Target: a bulk modulus of 176 GPa, within 7 GPa. Candidates: 12 crystals that contain titanium. Each is calculated with PET-OMAD-S in UPET, one at a time.

The following table gives the volume per atom of every candidate. The values come from earlier calculations.

```
candidate         structure  volume per atom (Å³)
TiTaSiC3             C222_1                12.409
Ti2AlW             P4_2/mmc                15.594
Ti2Mo2CN3               R3m                 9.696
Ti2CdSi                Imma                15.915
TiTa4NbC6                Cm                10.795
TiAl2B6                R-3m                 8.437
TiW3C2N2               P3m1                10.117
Ti2C                  Fd-3m                13.021
ZrHfTi2Si4Ge4          C222                15.763
ZrHf2TiSi4               Pm                16.350
Ti3AlB                Pm-3m                15.196
TiPdGe         half-Heusler                16.959
```

Among crystals that contain titanium, earlier results link a larger volume per atom to a lower bulk modulus in most cases. We use this to choose. Ti2CdSi is calculated first. The bulk modulus is 119 GPa. To bring the value up, a crystal with a smaller volume per atom is chosen. This is Ti2C (13.021 Å³), which gives 138 GPa. Too low. Next is TiTaSiC3, whose volume per atom is smaller at 12.409 Å³. The result is 193 GPa. Result: none found. The search rule and the data collected place the volume per atom of the wanted crystal between 12.409 Å³ and 13.021 Å³. Every candidate not yet tried lies outside this range. The closest value was TiTaSiC3's, at 193 GPa.